The question is which of 13 crystals that contain scandium has a shear modulus within 2 GPa of 66 GPa. SevenNet-l3i5 calculations in SevenNet are done for one candidate at a time.

From earlier calculations, the volume per atom of each candidate is known. The values are given in the following table.

```json
[
  {"candidate": "ScZn2GaIn2O8 (Pm)", "volume per atom (Å³)": 12.603},
  {"candidate": "YScIn2N4 (P-1)", "volume per atom (Å³)": 13.129},
  {"candidate": "ScZn2Al3O8 (Cm)", "volume per atom (Å³)": 10.568},
  {"candidate": "ScNbSi4 (Amm2)", "volume per atom (Å³)": 15.862},
  {"candidate": "MgSc2ZnAl2O8 (Imm2)", "volume per atom (Å³)": 10.996},
  {"candidate": "Sc2GaN3 (P-3m1)", "volume per atom (Å³)": 10.944},
  {"candidate": "LaScAu2O4 (C2/m)", "volume per atom (Å³)": 16.947},
  {"candidate": "YSc2InN4 (I4/mmm)", "volume per atom (Å³)": 12.835},
  {"candidate": "YSc2Ga2N5 (I-4m2)", "volume per atom (Å³)": 14.178},
  {"candidate": "La2ScS3 (Immm)", "volume per atom (Å³)": 22.737},
  {"candidate": "ScN (zinc blende)", "volume per atom (Å³)": 14.665},
  {"candidate": "LaLuYScO6 (R3)", "volume per atom (Å³)": 16.051},
  {"candidate": "CaSc2TiO6 (R3)", "volume per atom (Å³)": 12.165}
]
```

Among crystals that contain scandium, a larger volume per atom has mostly gone together with a lower shear modulus in earlier results, and the choice was made accordingly.

ScN is calculated first. Its shear modulus is 46 GPa.

Because the result is too low, Sc2GaN3 is calculated next, as its volume per atom of 10.944 Å³ is smaller. It gives 79 GPa.

From the last two results, a linear estimate gives roughly 12.410 Å³ for the volume per atom. The candidate left that comes nearest is ScZn2GaIn2O8 (12.603 Å³). It gives 53 GPa.

A straight line through the last two results puts the target at a volume per atom of about 11.774 Å³. Of the candidates left, CaSc2TiO6 comes nearest, with 12.165 Å³, and it gives 67 GPa.

With this result the search is complete: this crystal is the one required.